Using r2SCAN in GPAW, we search for the pressure at which the density of MgScSe2I (I-4m2) equals 4.22 g/cm³, give or take 0.02 g/cm³. Since calculations could be done at 0, 1.5, 3, 4.5 and 6 GPa only, the question must be answered among these values.

The first run, at 0 GPa, gives 3.96 g/cm³. With the value too low, the relevant fact is that pressure raises the density. Accordingly the next run uses 1.5 GPa, giving 4.10 g/cm³. Drawing a straight line through the last two results, we expect the target near 2.8 GPa. We therefore run at 3 GPa, the closest available setting, and obtain 4.22 g/cm³. This is within the tolerance, so the search ends here.